The question is at which pressure the minimum direct gap of Al2InP3 (P3m1) reaches 2.5 eV, within 0.1 eV. This can be answered with calculations using HSE06 in PySCF. For the structures themselves, a relaxation with PBE was done first, and these calculations start from it. Of all the settings one might want, only 0, 2, 4, 6 and 8 GPa can actually be computed.

At 8 GPa the result is 3.0 eV. The first run used a setting at one end of the range, and its value came out too high. That leaves only the settings on one side, so the next run uses 4 GPa. It gives 2.8 eV. A straight line through the last two runs reaches the target at about −2.0 GPa. The nearest available setting is 0 GPa, which gives 2.5 eV. That counts as a match for the target, and the search is finished after three runs.